Sheets that contain sulfur: selection by electron affinity

Which of 11 sheets that contain sulfur has an electron affinity of 5.37 eV, within 0.10 eV? Candidates are calculated one by one with SCAN in VASP. The crystal structures used here had been relaxed with PBE. Earlier calculations supply band gap for all candidates, listed below.

<table>
<tr><th>candidate</th><th>band gap (eV)</th></tr>
<tr><td>Hf2TiSe3S3</td><td>0.5</td></tr>
<tr><td>Hf3SeS5</td><td>1.4</td></tr>
<tr><td>Ga2In4Se3S3</td><td>1.8</td></tr>
<tr><td>Bi2S3</td><td>1.3</td></tr>
<tr><td>Mo2SeS3</td><td>1.7</td></tr>
<tr><td>In2S3</td><td>1.4</td></tr>
<tr><td>Sc4Se3S3</td><td>1.9</td></tr>
<tr><td>Ga2S3</td><td>0.8</td></tr>
<tr><td>Pb2SO</td><td>1.5</td></tr>
<tr><td>Al2SeS</td><td>2.4</td></tr>
<tr><td>Pb4SO3</td><td>1.8</td></tr>
</table>

The choice follows a trend seen before in sheets that contain sulfur. A larger band gap there mostly means a smaller electron affinity. Run 1, Pb2SO: 2.86 eV. The result is below target, so Hf2TiSe3S3, with a smaller band gap of 0.5 eV, is next. It gives 5.40 eV. This crystal is the one the search was looking for.